This part of the data set asks at which pressure the volume per atom of ZrHf2Cr3N6 (Amm2) reaches 9.982 Å³, within 0.020 Å³. The answer comes from calculations with PBEsol in VASP 6.6.1. The settings covered by the runs are 0, 4, 8 and 12 GPa. No other settings can be checked with this data.

A first run is made at 0 GPa. It gives 10.270 Å³.

Because pressure lowers the volume per atom, a value that is too high tells us which side to search next. The next setting is 8 GPa, with a result of 9.975 Å³. At 8 GPa, the value of 9.975 Å³ is close enough to 9.982 Å³, and the search stops there after two runs.